For BaHfTi2O7 (Imma), we want the pressure at which its mean nearest-neighbour distance equals 1.973 Å within 0.002 Å. Runs with r2SCAN in the unnamed plane-wave code settle this. Only the settings 0, 4, 8, 12 and 16 GPa were available for the calculations.

We start at 4 GPa, which gives 2.004 Å. The value so far is too high. Since pressure usually brings the atoms closer together, the next setting should lie on the side that corrects this, so we try 8 GPa, which gives 1.993 Å. A straight line through the last two runs reaches the target at about 15.3 GPa. The nearest available setting is 16 GPa, which gives 1.973 Å. With this result inside the tolerance, we can stop the search.